**Finding the biaxial strain in the (010) plane that sets the strain normal to the plane of ZrHfO4 (C2/m)**

Which biaxial strain in the (010) plane brings the strain normal to the plane of ZrHfO4 (C2/m) to -0.9 % within 0.1 %? Runs with MACE-MPA-0 in MACE answer this. Calculations exist for -1, -0.5, +0.5 and +1 % and for no other settings.

First run: +0.5 %, giving -0.5 %. So far the result is too high. We know that a crystal that is stretched in a plane usually gets thinner across it. This points to +1 %, which gives -1.0 %. This is within the tolerance, so the search ends.